This section searches 12 films that contain hafnium for one with an ionisation energy of 6.993 eV to within 0.200 eV, calculating the ionisation energy of each candidate in turn with PBE in CP2K 2026.2. Table: mean nearest-neighbour distance of the candidates, from earlier calculations.

\begin{tabular}{lrrr}
\hline
candidate & crystal structure & film & mean nearest-neighbour distance (Å) \\
\hline
HfC(110) & zinc blende & 3.6 Å & 2.0562 \\
HfSnS4(110) & Imma & 5.2 Å & 2.4234 \\
HfO2(010) & Pca2\_1 & 10.1 Å & 2.0432 \\
HfGeO4(001) & I4\_1/a & 10.4 Å & 1.8510 \\
ZrHfSe2O2(010) & – & 7 Å, Se at the surface & 2.2353 \\
BaHfS3(11-20) & P3m1 & 6.7 Å & 2.5366 \\
ZrHfTi2O8(010) & Imm2 & 10.1 Å & 1.9198 \\
HfTiO4(100) & C2 & 7.3 Å & 1.8797 \\
HfSnO4(100) & Cmmm & 13.4 Å & 2.0358 \\
ZrHfO4(010) & – & 7 Å, O at the surface & 2.0163 \\
CaHfTeO2(100) & I4mm & 7.6 Å & 2.2361 \\
Zr3Hf2O10(100) & – & 9 Å, Hf at the surface & 2.0493 \\
\hline
\end{tabular}

Earlier results for films that contain hafnium show that those with a larger mean nearest-neighbour distance mostly have a lower ionisation energy. This guides the choice of candidates.

Run 1: ZrHfSe2O2(010), ionisation energy 4.587 eV. The value is below the target. The next candidate, ZrHfTi2O8(010), has a smaller mean nearest-neighbour distance (1.9198 Å) and gives 7.177 eV. With a deviation from 6.993 eV inside the tolerance, this crystal is the one sought.